**KCl (rock salt): adjusting share of K replaced by Cs to reach a wanted Debye temperature**

For KCl (rock salt), we look for the share of K replaced by Cs that brings the Debye temperature to 148 K, allowing a tolerance of 5 K. Each run is a calculation with PBEsol in VASP 6.6.1. We should keep in mind that runs can only be made at the following settings: 0, 25, 50, 75 and 100 %.

At 25 %, the starting point, the result is 194 K.
The value is above the target. With a single point the direction is not yet known, so a second run follows at 0 %. It gives 236 K.
The straight line through the two most recent results crosses the target close to 52 %. So we run at 50 %, the nearest setting, and get 167 K.
If we draw a straight line through the last two points, it meets the target near 64 %. We take 75 %, the closest setting we have, and obtain 149 K.
With this the target of 148 K is reached within the tolerance, and the search ends after four runs.